Calculations with PBEsol in VASP serve to determine the biaxial strain in the (11-20) plane at which NbN (WC type) reaches an in-plane stress of 14.8 GPa, within 1.0 GPa. Calculations can be carried out only at the following settings: -2, -1, +1 and +2 %.

The search starts at +1 %, which gives 7.2 GPa. Physically, more stretching needs more tensile stress. The value so far being too low, the next run uses +2 % and produces 14.2 GPa. This meets the target of 14.8 GPa within the tolerance, and no further runs are needed after two runs.